For Rb5AgTe3 (P-62m), what pressure gives a density of 3.8 g/cm³ within 0.1 g/cm³? Calculations with r2SCAN, done in the unnamed code, will tell us. Keep in mind that the search is limited to the settings 0, 1, 2 and 4 GPa, because runs can only be carried out at these.

At 4 GPa, the starting point, the calculation yields 4.6 g/cm³. The result so far is too high. Since pressure raises the density, the next setting should lie on the side that corrects this, so we ran 2 GPa, which gave 4.1 g/cm³.

Assuming the result changes linearly through the last two runs, the target lies at about 0.8 GPa. Using the nearest possible setting, 1 GPa, we obtain 3.8 g/cm³. This meets the target within the tolerance, and the search stops here. All together, three runs were made.